This study addressed the biaxial strain in the (0001) plane required for an in-plane stress of -1.723 GPa in Al3Ga3SbAs5 (P3m1), within 0.300 GPa. The in-plane stress was calculated with r2SCAN using the unnamed code. Only the settings -2, -1, +1 and +2 % were available for the calculations.

We started at -2 % and obtained -3.496 GPa. It is known that more stretching needs more tensile stress. As the current value was too low, +1 % was tried next and yielded 1.560 GPa. Drawing a straight line through the last two points gave an estimate of about -0.9 %. The nearest available setting was -1 %, which gave -1.684 GPa. This value fell within the tolerance, so the search was concluded after three runs.